Which of 12 crystals of space group Cmmm reaches a maximum zone-centre phonon frequency without LO shift of 364.48 cm⁻¹? A deviation of up to 20.00 cm⁻¹ is accepted. The candidates are calculated one after the other, using PBEsol in VASP 6.6.1.

Known values of the volume per atom from earlier calculations are listed for all candidates.

```json
[
  {"candidate": "CaBrCl", "volume per atom (Å³)": 30.16},
  {"candidate": "NbTlO4", "volume per atom (Å³)": 13.16},
  {"candidate": "NbInO4", "volume per atom (Å³)": 12.33},
  {"candidate": "Mg6Te5Se", "volume per atom (Å³)": 24.89},
  {"candidate": "TaBiO4", "volume per atom (Å³)": 14.10},
  {"candidate": "TaPO4", "volume per atom (Å³)": 9.46},
  {"candidate": "Al3Cu2Ir", "volume per atom (Å³)": 13.07},
  {"candidate": "TaNbAl6", "volume per atom (Å³)": 15.62},
  {"candidate": "ScPO4", "volume per atom (Å³)": 9.55},
  {"candidate": "Mg7ZnS8", "volume per atom (Å³)": 17.18},
  {"candidate": "NbGaO4", "volume per atom (Å³)": 10.89},
  {"candidate": "GeTeO4", "volume per atom (Å³)": 11.89}
]
```

Earlier results for crystals of space group Cmmm show a trend. Those with a larger volume per atom mostly have a lower maximum zone-centre phonon frequency without LO shift. This guides the choice of candidates.

Run 1: ScPO4. Result: 860.81 cm⁻¹.

The value lies above the target. So the next candidate should have a larger volume per atom. Mg6Te5Se is chosen, at 24.89 Å³. Its result is 220.03 cm⁻¹.

The last result is too low. A crystal with a smaller volume per atom is next. This is Mg7ZnS8, with a volume per atom of 17.18 Å³. It gives 355.91 cm⁻¹.

The condition is fulfilled by this crystal. No further candidates are examined.